# Finding the biaxial strain in the (100) plane that gives Ti2CoCu (P4/mmm) the wanted in-plane stress

We looked for the biaxial strain in the (100) plane at which the in-plane stress of Ti2CoCu (P4/mmm) comes to -0.49 GPa, give or take 0.07 GPa. All runs were done with EAM in LAMMPS 22 Jul 2025. We only have calculations at -2, -1, +1 and +2 %, so those are the settings to choose from.

The search begins at -1 %, with a result of -0.28 GPa. So far the result is too high. We know that more stretching needs more tensile stress, so the search moves to -2 %. That run gives -0.45 GPa. That is within the tolerance, so the search stops here.